For Mo4Se3S5 (Pm), I determine with PET-MAD-S 1.6+D3(BJ) calculations in UPET 0.3.1 the share of Se replaced by Te at which the lattice parameter a comes to 5.57 Å within 0.01 Å. Calculations were feasible at 0, 33.3, 66.7 and 100 % and at no other setting.

A first calculation at 100 % results in 5.71 Å. I began at an extreme of the setting range and obtained a value above the target. That left settings on one side only, and I continued with 33.3 %, which yielded 5.61 Å. Following a straight line through the last two runs, the target should lie near 7 %. The nearest available setting, 0 %, gives 5.57 Å. This is close enough to 5.57 Å to meet the tolerance, and I stopped there.